## Matching a required surface energy among films that contain phosphorus

The search covers 14 films that contain phosphorus for a surface energy of 0.933 J/m² ± 0.030 J/m². Each candidate is calculated separately with PBE in VASP 6.6.1.

For each candidate, the mean nearest-neighbour distance is available from earlier calculations. The values are as follows.

| candidate | crystal structure | film | mean nearest-neighbour distance (Å) |
|---|---|---|---|
| PdP2(100) | C2/c | 11.8 Å | 2.25 |
| Al4AsP3(010) | Cm | 5.9 Å | 2.37 |
| GaP(11-20) | wurtzite | 9.7 Å | 2.35 |
| GaAuAsP(11-20) | R3m | 5.8 Å | 2.40 |
| AlB2AsP2(11-20) | P3m1 | 5.2 Å | 2.03 |
| Al5AsP4(11-20) | R3m | 3.9 Å | 2.32 |
| In3AsP2(100) | I-4m2 | 8.5 Å | 2.57 |
| Al4Sb2AsP(11-20) | R3m | 6.3 Å | 2.51 |
| B2PN(11-20) | R3m | 4.4 Å | 1.62 |
| TaPO(010) | P2_1/c | 5.7 Å | 2.03 |
| Al4Bi2SbP(11-20) | P3m1 | 6.5 Å | 2.59 |
| In5As2P3(11-20) | R3m | 4.3 Å | 2.55 |
| Mo2AsP(100) | Pmn2_1 | 9.9 Å | 2.43 |
| Ga4InP5(100) | Imm2 | 5.9 Å | 2.38 |

For films that contain phosphorus, earlier results link a larger mean nearest-neighbour distance to a lower surface energy in most cases. This trend guides which candidate comes next. The search starts with Al5AsP4(11-20): surface energy is 0.664 J/m². To raise the value, AlB2AsP2(11-20) (mean nearest-neighbour distance 2.03 Å, so smaller) is tried: 0.977 J/m². The result is above target. Next is PdP2(100), with a larger mean nearest-neighbour distance of 2.25 Å, giving 0.942 J/m². That meets the target within the tolerance. This crystal is the one sought, and the search ends here.